Using HSE06@PBE in GPAW, we look for the biaxial strain in the (100) plane at which the band gap of CdBiS2Cl (Pnma) equals 2.995 eV to within 0.008 eV. Keep in mind that the geometries come from a PBEsol relaxation carried out beforehand. Keep in mind that calculations are available only at -3, -2, -1 and 0 %, so the answer has to be one of these settings.

The calculation at 0 % comes out at 2.891 eV.
A value that is too low at an extreme setting leaves only one direction open. Accordingly, -1 % was examined next, and it gave 2.945 eV.
A straight line through the last two runs reaches the target at about -1.9 %. The nearest available setting is -2 %, which gives 2.997 eV.
The result lies within the tolerance, and we are done.

All runs discussed so far are collected below in the order in which they were made.

```
strain (%)  band gap (eV)
0                   2.891
-1                  2.945
-2                  2.997
```